Which of 12 crystals that contain palladium has a volume per atom of 15.016 Å³, to within 0.500 Å³? To answer this, the volume per atom is calculated for individual candidates in turn, using PBEsol in VASP.

The mean atomic mass of each candidate is already known and is listed below.

\begin{tabular}{lrr}
\hline
candidate & structure & mean atomic mass (u) \\
\hline
LiAl2Pd & Heusler & 42 \\
MnCo2NiPd12 & I4/mmm & 94 \\
Na4PdPt & R-3m & 66 \\
Ni2Pd2PtRuSi3 & Amm2 & 79 \\
PdPtBiSb & P3m1 & 158 \\
Mn2Fe3Pd7 & Fmmm & 85 \\
Al2Pd & antifluorite & 53 \\
CoPdPt2Si2Ge2 & I4mm & 95 \\
AgAu2PdSn16 & P2 & 125 \\
PdRh2O4 & spinel & 54 \\
Ba2Pd4Sb2PN & P4mm & 99 \\
Cs4NiPdAs4 & C2/m & 100 \\
\hline
\end{tabular}

Among crystals that contain palladium, a higher mean atomic mass has in earlier results mostly gone with a larger volume per atom. The choice of candidates is guided accordingly.

The initial candidate is MnCo2NiPd12, which gives 13.829 Å³.

The result lies below the target, so Cs4NiPdAs4 is taken next because of its higher mean atomic mass of 100 u. It gives 31.883 Å³.

To lower the result, the next crystal has a lower mean atomic mass: CoPdPt2Si2Ge2, at 95 u. Its calculation gives 14.132 Å³.

With the result too low, a candidate with a higher mean atomic mass is selected, namely Ba2Pd4Sb2PN at 99 u. It yields 21.614 Å³.

The results to date indicate that the sought crystal would have its mean atomic mass in the range 95 u to 99 u. This follows from the rule that directed the search. Of the candidates still untried, none falls within this range. The best result obtained was 14.132 Å³, for CoPdPt2Si2Ge2.